The task: find the strain along [111] under uniaxial stress at which SiGe (zinc blende) has a transverse strain of 0.30 %, to within 0.04 %. We compute with Tersoff in LAMMPS. Only -2, -1, +1 and +2 % are available as settings for the runs.

We start at −2 % and obtain 0.38 %.

We know that a crystal that is stretched in one direction usually shrinks across it. With the current value too high, this points to +1 %, which yields −0.18 %.

The runs at −2 % and +1 % bracket the target. We try −1 % in between and obtain 0.19 %.

The target 0.30 % lies between the results for −2 % and −1 %, which are neighbouring settings, but neither result falls within the tolerance. The closest is −2 %, with 0.38 %. A straight line between the two results reaches the target at about −1.6 %.